Among 9 films with (010) faces that contain oxygen, a crystal is sought whose work function equals 3.9 eV to within 0.1 eV. Candidates are calculated one after the other with PBE in GPAW 26.7.0. The mean nearest-neighbour distance of each candidate is known from earlier calculations and is listed below.

```
candidate       crystal structure    film  mean nearest-neighbour distance (Å)
TaWO4(010)                   Cmmm   3.6 Å                               1.9787
ZrHf2TiO8(010)               Cmm2   3.4 Å                               1.9919
KCO2(010)                    Pbam  16.6 Å                               1.6497
TaVO4(010)                   Cmmm  10.1 Å                               1.9723
HfSnO4(010)                  Cmmm   3.4 Å                               2.0551
TiVO4(010)                   Cmmm  13.2 Å                               1.8792
VO2(010)                     Pnma   7.7 Å                               1.7681
ZrHfO4(010)                  Cmmm   3.5 Å                               2.0605
MgZn2CdO4(010)               Amm2   4.0 Å                               1.9613
```

Among films with (010) faces that contain oxygen, a larger mean nearest-neighbour distance has mostly gone with a larger work function in earlier results, and the search makes use of this.

For ZrHf2TiO8(010), the first candidate, the calculated work function is 5.7 eV. With the value too high, KCO2(010) is chosen next for its smaller mean nearest-neighbour distance of 1.6497 Å. Its result is 3.9 eV. The search is complete, since this crystal meets the target, 3.9 eV.